The question considered here is at which biaxial strain in the (0001) plane the mean nearest-neighbour distance of RhRu9 (P-6m2) reaches 2.6255 Å, to within 0.0008 Å. It is answered by calculations with PBEsol in CP2K 2026.2. It should be understood that results can be obtained solely at -3, -2, -1 and 0 %.

The search begins at 0 %, where the value obtained is 2.6284 Å. The next run uses -1 % and gives 2.6280 Å. This setting was chosen because the value so far was too high, and stretching a crystal usually moves its atoms apart.

The direction was right, the distance too small. A run at -3 %, beyond the last setting, gives 2.6126 Å. With the target between the values found at -3 % and -1 %, the search continues at -2 %, which gives 2.6256 Å. This value lies within the tolerance, so no further runs are needed.